**The energy above the bulk of sheets that contain sulfur and the choice of a crystal**

Calculations with PBEsol+D3 in SIESTA are used to find which of 8 sheets that contain sulfur has an energy above the bulk of 0.740 J/m², within 0.008 J/m². They are made for one candidate at a time.

Previous calculations provide the layer spacing for all candidates. They are shown in the table that follows.

```
candidate	form	layer spacing (Å)
In4Se3S	2 layers	8.27
Ga4SeS3	2 layers	7.66
SnS2	4 layers	5.64
SiPbCS	2 layers	7.86
Sn4Te3SeS4	2 layers	5.99
Al2SeS	3 layers	7.98
In3Se2S	2 layers	8.09
InS	3 layers	4.15
```

For sheets that contain sulfur, previous results indicate that the layer spacing and the energy above the bulk tend to move in opposite directions, those with a larger layer spacing mostly having a lower energy above the bulk. We use this to pick candidates.

We begin with In3Se2S and obtain 0.416 J/m². The value falls short, so we pick SnS2, whose layer spacing is smaller at 5.64 Å. It yields 0.433 J/m². To bring the value up, we move to a smaller layer spacing and take InS, at 4.15 Å. The calculation gives 0.742 J/m². With this, the crystal that matches the target of 0.740 J/m² has been found.